Target: an effective hole mass of 1.47 mₑ, within 0.01 mₑ. The candidates are 13 crystals that contain magnesium. Their effective hole mass is calculated one by one with GLLB-SC in GPAW. Before these calculations, the structures had been relaxed with PBE. Earlier calculations give the band gap of each candidate. The table lists them.

\begin{tabular}{lrr}
\hline
candidate & structure & band gap (eV) \\
\hline
MgCd2TeSe2 & P3m1 & 1.567 \\
MgZnPbS3 & Imm2 & 1.400 \\
Mg2Zn2SeS3 & P3m1 & 3.106 \\
MgHg2SeS2 & P3m1 & 0.829 \\
Mg3ZnTe4 & P-43m & 3.108 \\
MgZnGeSnN4 & P1 & 2.363 \\
BaSrMg4As4 & P-3m1 & 2.385 \\
Mg3Sn2PbSe6 & C2/m & 1.176 \\
Mg4Zn4Te5Se3 & Pm & 2.163 \\
MgZn2Hg3S6 & P3m1 & 1.152 \\
Mg3ZnSi2Ge2N8 & P1 & 4.828 \\
MgZn2SeS2 & I-4m2 & 3.371 \\
MgSiAs2 & Pna2\_1 & 2.480 \\
\hline
\end{tabular}

The candidates are crystals that contain magnesium. For such crystals that contain magnesium, earlier results link a larger band gap with a larger effective hole mass in most cases. The choice relies on this link.

The search starts with MgZnPbS3. The result is 0.37 mₑ. This lies below the target. The search moves to a larger band gap. The candidate is Mg3ZnSi2Ge2N8 (4.828 eV), and it gives 1.47 mₑ. Mg3ZnSi2Ge2N8 gives 1.47 mₑ. That meets the target of 1.47 mₑ. The search took two runs.